This search looks for the pressure at which the volume per atom of LiAlO2 (R-3m) equals 7.78 Å³, to within 0.05 Å³. All runs are done with PBE in VASP 6.6.1. Only 0, 3, 6 and 12 GPa are possible as settings for the runs.

The first run, at 0 GPa, gives 8.26 Å³. So far the result is too high. It is known that pressure lowers the volume per atom. This points to 6 GPa as the next setting, which gives 7.93 Å³. The value moved toward the target without reaching it. The next run is further along, at 12 GPa, and gives 7.66 Å³. The search ends without a match. Between 6 GPa and 12 GPa, two adjacent settings, the result passes 7.78 Å³, yet neither lands within the tolerance. 12 GPa comes closest, giving 7.66 Å³. Interpolating linearly between them gives a setting of about 9.3 GPa.